Among 10 crystals of space group F-43m that contain cobalt, a crystal with a maximum atomic spin moment of 6.9 μB, within 0.2 μB, is sought. Candidates are calculated one after another with PBE+U, using VASP.

The volume per atom of each candidate is known from earlier calculations and is listed below.

| candidate | volume per atom (Å³) |
|---|---|
| CdCo5O8 | 10.2 |
| Mn4FeCoO8 | 11.3 |
| Co5HgO8 | 10.4 |
| MnZnCo4O8 | 9.9 |
| Mn4ZnCoO8 | 11.2 |
| CaMnCo4O8 | 10.5 |
| Gd4MgCo | 27.2 |
| ZnCr4CoO8 | 10.9 |
| Gd4InCo | 26.8 |
| MnCr4CoO8 | 11.1 |

Among crystals of space group F-43m that contain cobalt, earlier results indicate that a larger volume per atom mostly goes with a larger maximum atomic spin moment. The search uses this as a guide.

The first crystal taken up is CdCo5O8, and its maximum atomic spin moment is found to be 2.7 μB. Since the value falls short of the target, the next candidate should have a larger volume per atom. The calculation for Gd4MgCo, whose volume per atom is 27.2 Å³, gives 7.1 μB. With this result inside the tolerance, the search identifies this crystal as the one sought.